We looked for the share of Ta replaced by Ti that brings the density of Ta (bcc) to 13.73 g/cm³, with a tolerance of 0.60 g/cm³, using r2SCAN in the unnamed code. The runs were limited to 0, 25, 50, 75 and 100 %, so no other settings were available to us.

We started at 0 % and got 16.63 g/cm³.

The value from the first run, at the extreme setting, was too high. With only one direction left to go, we moved on to 25 %. This run gave 13.79 g/cm³. This is close enough to 13.73 g/cm³, and we are done after two runs.